We are looking among 10 films that contain tin for one with a surface energy of 1.005 J/m², to within 0.040 J/m². Each candidate is calculated separately with PBEsol in GPAW.

From earlier calculations we already know the mean nearest-neighbour distance of every candidate. Here they are:

```
candidate	crystal structure	film	mean nearest-neighbour distance (Å)
ZnSnO3(0001)	R-3	4.7 Å	1.9253
Si3Ge3SnC(010)	Cm	7.7 Å	2.1601
SiSn3(110)	I-42d	8.4 Å	2.7152
Sn3Te2Se(10-10)	P-3m1	7.6 Å	2.8732
SnTe(001)	rock salt	12.5 Å	2.9596
SnSe(001)	rock salt	11.9 Å	2.7535
HfSnS4(110)	Imma	7.7 Å	2.4413
GaSnTe2(110)	P4/mmm	6.1 Å	2.8726
Na2ZnSnO4(010)	C2/m	7.9 Å	2.0843
Ge3Sn2Te3Se2(010)	Cm	8.3 Å	2.7060
```

Earlier results tell us that for films that contain tin, the surface energy is mostly lower when the mean nearest-neighbour distance is larger. That guides the choice here.

The first candidate is Ge3Sn2Te3Se2(010). Its surface energy comes out as 0.259 J/m². Too low. The next candidate is Na2ZnSnO4(010), with a smaller mean nearest-neighbour distance of 2.0843 Å, and it gives 1.329 J/m². A linear estimate from the last two results points to a mean nearest-neighbour distance of about 2.2726 Å. The closest remaining candidate is Si3Ge3SnC(010), at 2.1601 Å. It gives 1.148 J/m². The result is above the target. We move to a larger mean nearest-neighbour distance and pick HfSnS4(110) (2.4413 Å), which gives 0.459 J/m². This search ended without a match. Going by the results so far and the rule that guided the search, the crystal we want should have a mean nearest-neighbour distance between 2.1601 Å and 2.4413 Å, but none of the candidates we have not yet tried falls in that range. The closest we came was Si3Ge3SnC(010), at 1.148 J/m².